Calculations with PBE in VASP were used to determine the share of Hf replaced by Zr at which Hf4CN3 (Cmmm) attains a volume per atom of 11.88 Å³, within 0.02 Å³. Within this study, runs can be made at 0, 25, 50, 75 and 100 % and at no other setting.

Our initial setting of 50 % gives 12.13 Å³. To establish a direction after this too-high value, we calculated at 100 %, obtaining 12.38 Å³. The last step went the wrong way, so the next run was made on the other side, at 25 %. It gives 12.01 Å³. Because the previous step did not go far enough, the next run was at 0 %. It gives 11.89 Å³. Since this result is within the tolerance, no further runs were needed. In total, the search took four runs.